Which of 11 crystals of space group R-3m has a band gap of 7.43 eV, within 0.10 eV? To find out, we run G0W0@PBEsol calculations in VASP, one candidate per run. For the structures, we used ones already relaxed with PBEsol, a separate method from the one used here. For every candidate, we already know the mean atomic mass, listed here:

| candidate | mean atomic mass (u) |
|---|---|
| NaRhO2 | 39 |
| KYTe2 | 96 |
| KScTe2 | 85 |
| MgPbSe2 | 97 |
| YInN2 | 58 |
| LiAgF2 | 38 |
| GaAlN2 | 31 |
| KInS2 | 55 |
| MgZnO2 | 30 |
| KLaTe2 | 108 |
| NaN3 | 16 |

Because earlier results for crystals of space group R-3m show a higher mean atomic mass mostly paired with a smaller band gap, the mean atomic mass guides which candidate to try. The first candidate is KScTe2, and it gives 1.89 eV. This undershoots. The search turns to MgZnO2, whose mean atomic mass is lower at 30 u. The result is 4.56 eV. Below the target. Next is NaN3, whose mean atomic mass is lower at 16 u, giving 7.46 eV. That matches 7.43 eV, so the search ends here after three runs.